### Finding the biaxial strain in the (010) plane that gives HfSi2GeO8 (Pm) the wanted minimum direct gap

The goal is a minimum direct gap of 2.06 eV for HfSi2GeO8 (Pm), within 0.01 eV. We vary the biaxial strain in the (010) plane and calculate each setting with PBEsol in VASP. We can run the calculations only at -1.5, 0, +1.5 and +3 %.

Our first run uses 0 % and returns 1.93 eV.

Since the value is too low and one point gives no direction, we add a run at +3 %, which yields 1.78 eV.

A straight line through the last two points meets the target at roughly −2.6 %. At −1.5 %, the nearest setting, we get 2.06 eV.

That is within the tolerance, so no further runs are needed.